Suppose we need the band gap of Au2BrCl (I4_1md) to be 2.000 eV, to within 0.006 eV. At which biaxial strain in the (001) plane does that happen? Calculations with PBE in Quantum ESPRESSO can tell us. For this question, the allowed settings are -3.6, -2.4, -1.2 and 0 %. A run at any other setting is not possible.

As a first run, we take -2.4 %. This gives 2.049 eV.

This value is above the target, and one point alone does not show the direction to move. A second run at -3.6 % gives 2.093 eV.

From the last two runs, a linear estimate puts the target at roughly -1.1 %. We take -1.2 %, the nearest available setting, and obtain 2.013 eV.

Right direction, not far enough. So the next setting is 0 %, and the result is 1.985 eV.

Since -1.2 % and 0 % are neighbouring settings and their results lie on opposite sides of 2.000 eV, there is nothing in between to try, and neither result is within the tolerance. The best we can report is -1.2 %, with 2.013 eV. Linear interpolation between the two gives about -0.6 % as the point where the target would be reached.

To keep track of what we did, the next table gathers each run in the order it was made.

\begin{tabular}{lr}
\hline
strain (\%) & band gap (eV) \\
\hline
-2.4 & 2.049 \\
-3.6 & 2.093 \\
-1.2 & 2.013 \\
0 & 1.985 \\
\hline
\end{tabular}